## Pressure needed for TaNbSe5 (Amm2) to reach a target mean nearest-neighbour distance

For TaNbSe5 (Amm2), the pressure was sought at which the mean nearest-neighbour distance equalled 2.520 Å to within 0.001 Å. All runs used PBE in SIESTA 5.4.2. Runs were possible only at 0, 0.5, 1 and 1.5 GPa.

A first calculation at 0 GPa returned 2.526 Å.

It was known that pressure usually brings the atoms closer together. As the current value was too high, the search moved to 1 GPa, which gave 2.515 Å.

A straight-line estimate through the last two results gave roughly 0.55 GPa. Rounded to the nearest available setting, 0.5 GPa, this yielded 2.520 Å.

This satisfied the target value, 2.520 Å, within the tolerance. The search was stopped after three runs.